## Adjusting the biaxial strain in the (0001) plane to reach a target birefringence in LaYScAlO6 (R3)

Here we search for the biaxial strain in the (0001) plane that gives LaYScAlO6 (R3) a birefringence of -0.104, to within 0.001. The calculations are done with PBEsol, using VASP. It helps to know from the start that runs are possible only at -0.8, 0, +0.8 and +1.6 % and at no setting in between.

Our first calculation is at 0 %, and the result is -0.098. This is too high. From one run alone we cannot tell which way to move, so a second run is made at +0.8 %. It gives -0.104. That result lies within the tolerance, and we can stop here. The search took two runs.